The biaxial strain in the (100) plane at which MgCoO2 (Pmmm) has a volume per atom of 9.012 Å³ (tolerance 0.020 Å³) is determined from a series of LDA calculations with GPAW. Calculations are available only at -2, -1, 0, +1 and +2 %.

The search begins at 0 % with a result of 8.799 Å³.

It is known that stretching a crystal usually gives it more volume. As the value so far is too low, the search continued with +1 %. The result was 8.910 Å³.

By a linear estimate from the two latest runs, the target lies at about +1.9 %. The run is made at +2 %, the nearest possible setting, and gives 9.025 Å³.

The deviation from the target 9.012 Å³ is within the tolerance, so the search stops here.